At what biaxial strain in the (0001) plane does the density of Ga2In3Sb5 (R3m) reach 5.570 g/cm³, within 0.010 g/cm³? Calculations with PBEsol in VASP are used to answer this. The settings open to calculation are restricted to -1.5, -0.75, 0, +0.75 and +1.5 %.

The first calculation, at 0 %, yields 5.632 g/cm³.

Given that stretching a crystal usually lowers its density, a value that is too high points towards +1.5 %. The run at that setting gives 5.515 g/cm³.

Linear estimation from the last two runs suggests +0.79 %. Taking the nearest available setting, +0.75 %, one obtains 5.573 g/cm³.

The result meets the target within the tolerance, and the search stops here, after three runs.

The complete sequence of runs is tabulated below.

```
strain (%)  density (g/cm³)
0                     5.632
1.5                   5.515
0.75                  5.573
```